# A screen of crystals that contain oxygen for a given density

We search among 13 crystals that contain oxygen for one with a density of 7.4 g/cm³. A difference of 0.1 g/cm³ is allowed. Each candidate is calculated in turn with SevenNet-l3i5 in SevenNet 0.13.0. Each candidate's mean atomic mass is known in advance. It is listed below.

```
candidate       structure  mean atomic mass (u)
TcO2               P2_1/c                    43
NaLiO4               P2/m                    16
CsAl2AgO4           P-6m2                    45
MgHgGeSnO6             R3                    51
La2MnSiO6             P-1                    46
Hf4SiGeSn2O16       P-4m2                    55
MnO2               P4_2nm                    29
Fe2RuSbO6              R3                    43
Zn3AlGa2In3O12         Cm                    43
Ba5SrGaBiO2          Pmm2                   108
In2SiSnO7              Cm                    44
Li4YVO6                C2                    22
HfTiCd2O6              R3                    55
```

Among crystals that contain oxygen, a higher mean atomic mass mostly goes with a higher density. Earlier results show this. It guides our choice.

We start with Fe2RuSbO6. The result is 6.2 g/cm³. This is too low. So we pick a crystal with a higher mean atomic mass: Hf4SiGeSn2O16, with 55 u. It gives 7.3 g/cm³. This is the crystal we want. It took two runs to find it.